Calculations at the PBEsol level in VASP were used to locate the share of In replaced by Mg at which GaIn3 (I4/mmm) attains a density of 7.33 g/cm³, to within 0.20 g/cm³. Runs can be carried out only at 0, 33.3, 66.7, 83.3 and 100 %, with no intermediate settings.

Starting at 33.3 %, we obtain 6.10 g/cm³. This falls below the target, so a second run at 83.3 % was needed to see which way to proceed, and it gives 3.80 g/cm³.

From a straight line through the last two points, the target should lie at roughly 7 %. The run at 0 %, the nearest setting available, yields 7.27 g/cm³. This value is within the tolerance, so the search ends after three runs.

A full record of these runs, arranged in the order in which they were performed, is given in the table that follows.

```json
[
  {"share replaced (%)": 33.3, "density (g/cm³)": 6.10},
  {"share replaced (%)": 83.3, "density (g/cm³)": 3.80},
  {"share replaced (%)": 0, "density (g/cm³)": 7.27}
]
```